Problem: find the biaxial strain in the (001) plane at which the minimum direct gap of ZrHfSiGeO8 (I-4) reaches 6.0 eV within 0.1 eV. The minimum direct gap is calculated with HSE06@PBE in GPAW. Structures: relaxed with PBE prior to these calculations. Only the settings -1.6, -0.8, 0, +0.8 and +1.6 % can be computed.

At -1.6 % the calculation yields 6.5 eV.

With 0 %, the next run gives 6.3 eV. This setting was chosen because the first run, made at the outermost available setting, gave a value above the target, which leaves settings on one side only.

The linear estimate based on the last two runs is +2.40 %. At +1.6 %, the nearest setting available, the result is 6.0 eV.

The tolerance is met, and no further runs are needed. The search took three runs.

Every run from the preceding description appears in the table below, in sequence.

\begin{tabular}{lr}
\hline
strain (\%) & minimum direct gap (eV) \\
\hline
-1.6 & 6.5 \\
0 & 6.3 \\
1.6 & 6.0 \\
\hline
\end{tabular}